Target: a mean nearest-neighbour distance of 2.512 Å for Zn4CoCuHg4 (Cmm2), within 0.001 Å. Setting varied: strain along [100] under uniaxial stress. Method: PBE in the unnamed plane-wave code. Values are available at -3.6, -2.4, -1.2 and 0 %. Other settings have no entries.

We start at 0 %. This gives 2.516 Å.

The current value is too high. The next setting is −1.2 %, because stretching a crystal usually moves its atoms apart. The result is 2.512 Å. This is close enough to 2.512 Å. The search is complete.